## MgNi3C (Pm-3m): setting the mean nearest-neighbour distance by biaxial strain in the (001) plane

At which biaxial strain in the (001) plane does the mean nearest-neighbour distance of MgNi3C (Pm-3m) reach 2.0714 Å, within 0.0010 Å? Calculations with PBE in VASP answer this. At settings other than -1, 0, +1 and +2 %, no runs can be done.

Starting at -1 % yields 2.0537 Å. The value so far is too low. Since stretching a crystal usually moves its atoms apart, the next run moves to 0 %, which gives 2.0680 Å.

Still short of the target, so the search continues to +1 %: 2.0717 Å. This falls within the tolerance, so the search for 2.0714 Å ends with three runs.